# ZnCd3S4 (Cm): finding the share of Zn replaced by Hg that gives the wanted density

At which share of Zn replaced by Hg does the density of ZnCd3S4 (Cm) reach 5.0 g/cm³, within 0.1 g/cm³? I answered this with Stillinger-Weber calculations in LAMMPS. Runs are possible at 0, 33.3, 66.7 and 100 % and at no other settings.

I started at 100 %, which gives 5.6 g/cm³.

The next run uses 33.3 % and gives 5.0 g/cm³. I chose it because the first run, made at the extreme setting, gave a result that was too high, so only settings on one side were left.

That is close enough to 5.0 g/cm³, so I ended the search here.